Finding the strain along [0001] under uniaxial stress at which AlIn6Sb7 (R3m) reaches a target density

At which strain along [0001] under uniaxial stress does the density of AlIn6Sb7 (R3m) reach 5.43 g/cm³, within 0.01 g/cm³? We answer this with PBEsol calculations in VASP. The choice is limited to -2, -1, 0, +1 and +2 %. A run at a setting in between is not possible.

The first run, at 0 %, gives 5.49 g/cm³.

The last run gives a value that is too high. The next setting follows from the fact that stretching a crystal usually lowers its density. It is +1 %, and it gives 5.46 g/cm³.

The linear estimate from the last two runs is about +2.0 %. The closest setting we can use is +2 %. There the result is 5.43 g/cm³.

The value matches 5.43 g/cm³ within the tolerance, and no further run is needed.